**How to tune the Fermi velocity of AgW2 (Fmmm) through the strain along [100] under uniaxial stress**

We look for the strain along [100] under uniaxial stress at which AgW2 (Fmmm) has a Fermi velocity of 5.07 ×10⁵ m/s. A result within 0.01 ×10⁵ m/s of this counts as a match. All runs use PBE in ABINIT. Before we look for an answer, keep in mind that calculations can only be run at a fixed set of settings, namely -1.5, -0.75, 0, +0.75 and +1.5 %.

To start, we run the calculation at 0 %. It gives 4.99 ×10⁵ m/s.

We are too low so far. A single run does not show which way to go, so a second run at +1.5 % is needed. It gives 5.11 ×10⁵ m/s.

A straight line through the last two runs reaches the target at about +1.00 %. The nearest setting available is +0.75 %, and it gives 5.05 ×10⁵ m/s.

Here no available setting gives the target. The neighbouring settings +0.75 % and +1.5 % give results on either side of 5.07 ×10⁵ m/s, yet both fall outside the tolerance. The nearest result comes from +0.75 %, which gives 5.05 ×10⁵ m/s. If we draw a straight line between the two results, it meets the target at about +1.00 %.